Question: at which pressure does the maximum zone-centre phonon frequency without LO shift of Li3Sb (Fm-3m) reach 425.2 cm⁻¹, within 4.0 cm⁻¹? Calculations with PBEsol in Quantum ESPRESSO are used to answer it. Runs are available only at 0, 3, 6 and 9 GPa.

Starting at 0 GPa yields 341.4 cm⁻¹.

Run one was made at the end of the range and returned too low a value. That leaves settings on one side only. 3 GPa comes next and gives 374.3 cm⁻¹.

On a linear estimate the target lies at about 7.6 GPa. Running at the nearest available setting, 9 GPa, yields 426.5 cm⁻¹.

This lies within tolerance of the target of 425.2 cm⁻¹, and the search ends after three runs.